Setting the density of states near the Fermi level of TiWSiC (R3m) by varying the biaxial strain in the (0001) plane

For TiWSiC (R3m), the biaxial strain in the (0001) plane giving a density of states near the Fermi level of 0.70 states/eV per atom (within 0.01 states/eV per atom) is determined by a series of r2SCAN runs in VASP. Calculations are available for -2.4, -1.2, 0, +1.2 and +2.4 % only.

The first calculation, at -1.2 %, results in 0.74 states/eV per atom. As the result is too high and its dependence on the setting is not yet known, -2.4 % is tried as a second point. It yields 0.77 states/eV per atom. Linear estimation from the last two results gives about +0.4 %. At 0 %, the nearest setting available, 0.70 states/eV per atom is obtained. The target of 0.70 states/eV per atom is met within the tolerance, and the search is stopped.